**Finding the biaxial strain in its plane that gives HfSn2SeS5 (single layer) a chosen electron affinity**

The aim is to find the biaxial strain in its plane that brings the electron affinity of HfSn2SeS5 (single layer) to 4.99 eV within 0.02 eV. We calculate this with PBE0@PBE in GPAW. Before these calculations, the crystal structures are relaxed with PBEsol. We compute this quantity only at -2.4, -1.2, 0, +1.2 and +2.4 %.

A first calculation at 0 % gives 4.91 eV. A second run at +1.2 % gives 4.98 eV. It is needed because the first value is too low and one run does not show which way to move. This run satisfies the tolerance and completes the search.